Our goal here is a lattice parameter c of 9.9756 Å for Ga2AsP (Pm), within 0.0200 Å. We vary the share of As replaced by Sb and calculate each setting with r2SCAN in VASP 6.6.1. The runs are limited to 0, 33.3, 66.7 and 100 %, and nothing in between.

We start at 33.3 % and get 9.7515 Å. That lands below the target. To see which way to go, we run a second time at 100 % and get 9.9894 Å. We now hit 9.9756 Å within the tolerance, which finishes the search after two runs.